Tersoff calculations in LAMMPS locate the pressure that gives SiGe2 (Imm2) a density of 4.69 g/cm³, within 0.03 g/cm³. We can run calculations only at 0, 2, 4 and 8 GPa.

The search begins at 0 GPa, which gives 4.42 g/cm³. The current result is too low, and pressure raises the density. The search therefore tries 2 GPa next and obtains 4.52 g/cm³.

A straight line through the last two runs reaches the target at about 5.4 GPa. The nearest available setting is 4 GPa, which gives 4.62 g/cm³. Progress is in the right direction but insufficient, so we push on to 8 GPa. This gives 4.79 g/cm³. This search ends without a qualifying setting. The neighbouring settings 4 GPa and 8 GPa bracket the target of 4.69 g/cm³, and neither falls within the tolerance. The closest result belongs to 4 GPa, at 4.62 g/cm³. Linear interpolation between the two results gives about 5.6 GPa for the target.